# Choosing the strain along [100] under uniaxial stress that gives CeZnCu (Imm2) a target volume per atom

Let us find the strain along [100] under uniaxial stress at which CeZnCu (Imm2) reaches a volume per atom of 19.82 Å³, to within 0.01 Å³. We try settings one at a time, calculating each with GPAW at the PBE level. The available settings are limited to 0, +1, +2 and +3 %.

We start at +1 %. The result is 19.72 Å³.

With the result too low, we use a piece of physics: stretching a crystal usually gives it more volume. That puts the next setting at +3 %, and the calculation gives 19.82 Å³. That is within the tolerance of the target, so no further runs are needed.